### Target formation energy for AlCuSeS (P-4) through adjustment of the share of Se replaced by Te

This section describes a search: at which share of Se replaced by Te does the formation energy of AlCuSeS (P-4) come to -0.654 eV/atom, within 0.010 eV/atom? The calculations were done with PET-MAD-S 1.6+D3(BJ), using UPET. We can run the calculation at 0, 25, 50, 75 and 100 %, and at no other setting.

A first run at 75 % yields -0.708 eV/atom.

The value is below the target. With only one point we cannot tell the direction, so we try 25 % next and get -0.814 eV/atom.

The last step went the wrong way, so we try 100 %, on the other side. It gives -0.658 eV/atom.

The result lies within the tolerance, which completes the search after three runs.